At which biaxial strain in the (001) plane does the volume per atom of Al4NiCu2Pt (Pmmm) reach 13.14 Å³, within 0.02 Å³? Calculations with r2SCAN in VASP are used to find out. Results can be obtained at -2, -1, 0, +1 and +2 %, but not at intermediate settings.

The first run, at −2 %, gives 12.93 Å³. So far the result is too low. It is known that stretching a crystal usually gives it more volume. The search therefore moves to −1 %, which gives 12.94 Å³. Since the last change fell short of the target, the search goes further, to 0 %. It yields 13.00 Å³. By a linear estimate from the two most recent runs, the target lies at about +2.3 %. At +2 %, the nearest available setting, the result is 13.18 Å³. With the target between the values at 0 % and +2 %, the search moves to +1 %, which gives 13.08 Å³. No setting meets the tolerance. The target of 13.14 Å³ lies between the results for +1 % and +2 %, which are neighbouring settings, but neither result is close enough. The closer is +2 %, with 13.18 Å³. A straight line between the two results reaches the target at about +1.6 %.